Target: a density of 7.6 g/cm³, within 0.5 g/cm³. Candidates: 12 crystals of space group P-6m2 that contain silicon. Method: PET-OMat-S in UPET, one candidate per run. For each candidate, the mean atomic mass is known in advance. The table lists it.

| candidate | mean atomic mass (u) |
|---|---|
| RuMo3Si4 | 62.7 |
| PdIr4Si | 150.6 |
| HfSiO4 | 45.1 |
| BeSiN2 | 16.3 |
| Ti4PdSi | 54.3 |
| TiNi6Si4 | 46.6 |
| HfPd6Si3Ge3 | 86.1 |
| HfCo6Si3Ge3 | 64.2 |
| Cr4GaSiC2 | 41.2 |
| V6AlSiC4 | 34.1 |
| Pd3Si2 | 75.1 |
| Ir4SiGe | 144.9 |

Among crystals of space group P-6m2 that contain silicon, a higher mean atomic mass has mostly gone with a higher density in earlier results. The search uses this as a guide. First, HfCo6Si3Ge3 is calculated. Result: 8.5 g/cm³. The value is too high. The candidate Ti4PdSi has a lower mean atomic mass, 54.3 u, and its result is 5.7 g/cm³. Linear estimate from the last two results: a mean atomic mass of about 61.0 u. The closest remaining candidate is RuMo3Si4, at 62.7 u. Result: 7.2 g/cm³. This crystal is the one sought, and the search stops after three runs.